Searching among crystals that contain lithium for a chosen formation energy

The search here runs through 15 crystals that contain lithium, looking for a formation energy of -1.71 eV/atom within 0.10 eV/atom. Each candidate is calculated in turn with PBEsol, using Quantum ESPRESSO. Each candidate's mean nearest-neighbour distance has been calculated before, and the values are listed below.

```
candidate    structure  mean nearest-neighbour distance (Å)
Li6NCl3          P-3m1                               2.2490
LiTi2O4         spinel                               1.9874
Ca2LiRuO6         I4/m                               1.9870
BaLi2O2       I4_1/amd                               1.9737
Li2Ag2BrCl3        R3m                               2.6351
LiNbBr6            R-3                               2.5389
KLiTa2O6          Pmm2                               2.0267
LiZr2BiO6           R3                               2.0845
LiAgSnN2         P-4m2                               2.1607
K2LiF6           P-62m                               2.1951
Li7Zn            P-6m2                               2.8502
Na6LiAuS4         C2/m                               2.5335
Li6GaCu          P-6m2                               2.6896
Li7TaO6             R3                               1.9149
Li2SbAsO6           R3                               1.9022
```

Guided by earlier results for crystals that contain lithium, the search relies on the finding that those with a larger mean nearest-neighbour distance mostly show a higher formation energy.

1. First up is LiZr2BiO6, with a result of -2.66 eV/atom.
2. To bring the value up, a crystal with a larger mean nearest-neighbour distance is chosen: Li6NCl3, at 2.2490 Å. It gives -1.31 eV/atom.
3. Joining the last two results with a straight line points to a mean nearest-neighbour distance of roughly 2.2003 Å. That makes K2LiF6, with 2.1951 Å, the next choice. It returns -1.61 eV/atom.

This is the crystal the search was looking for, found after three runs.